## Screening crystals that contain tungsten for a chosen elastic constant C44

With PET-OMAD-S in UPET, the elastic constant C44 of 12 crystals that contain tungsten is calculated in turn to find one within 3.0 GPa of 155.7 GPa. Earlier calculations supply the following values of formation energy:

| candidate | structure | formation energy (eV/atom) |
|---|---|---|
| TaAl2W5 | P-4m2 | -0.06 |
| RuWSi | half-Heusler | -0.11 |
| TaNbRuW | F-43m | -0.10 |
| Ti3WN4 | P-3m1 | -1.38 |
| TiWMo2Si8 | I-4m2 | -0.54 |
| TaW6Mo | R-3m | -0.05 |
| V2RuW | Heusler | -0.21 |
| CuW | P4/nmm | 0.30 |
| TaWMoAs3 | P-6m2 | -0.26 |
| TaWGe2 | R-3m | 0.42 |
| TaNb2WP4 | R3m | -0.45 |
| Nb2W3 | I4/mmm | -0.02 |

For crystals that contain tungsten, earlier results link a higher formation energy to lower values of elastic constant C44 in most cases, which guides the choice of candidate.

First comes V2RuW, which gives 108.8 GPa. Too low. Moving to a lower formation energy, the next candidate is TaNb2WP4 (-0.45 eV/atom), which yields 108.0 GPa. The step to TaNb2WP4 went away from the target despite the rule of thumb. Since the formation energy is not all that counts, the search goes on. Because the result is too low, Ti3WN4 is calculated next. Its formation energy of -1.38 eV/atom is lower, and it yields 156.2 GPa. This crystal is the one looked for, found after three runs.